Among 12 films that contain fluorine, we look for one with an electron affinity of 1.4 eV, within 0.2 eV. The electron affinity is calculated for one candidate at a time with PBE in GPAW 26.7.0. The table below gives the mean nearest-neighbour distance for each candidate, taken from earlier calculations.

| candidate | crystal structure | film | mean nearest-neighbour distance (Å) |
|---|---|---|---|
| Pb2ClOF(110) | Cmme | 10.6 Å | 2.406 |
| Cs2CdF4(001) | I4/mmm | 7.4 Å | 2.506 |
| LuF3(11-20) | P-3m1 | 3.9 Å | 2.161 |
| BaClF(100) | P4/nmm | 6.6 Å | 2.761 |
| CaCdF4(100) | Pmmn | 5.8 Å | 2.310 |
| CaMgF4(010) | Cmmm | 14.3 Å | 2.072 |
| Si4F(111) | – | 13 Å, H-capped, F at the surface | 2.066 |
| YAgF4(11-20) | R-3m | 6.0 Å | 2.199 |
| Si3F(111) | – | 10 Å, H-capped, F at the surface | 2.000 |
| CoNiF4(010) | Cmmm | 10.0 Å | 2.010 |
| PbF2(111) | fluorite | 6.9 Å | 2.438 |
| YF3(010) | Pnma | 3.5 Å | 2.198 |

Earlier results for films that contain fluorine show that those with a larger mean nearest-neighbour distance mostly have a smaller electron affinity. This trend guides the choice among the candidates.

The first candidate is Si3F(111), whose electron affinity comes out at 5.7 eV.

This is too high, so the next candidate should have a larger mean nearest-neighbour distance: Cs2CdF4(001), with 2.506 Å. It gives 1.4 eV.

The target of 1.4 eV has now been reached closely enough, and this crystal ends the search after two runs.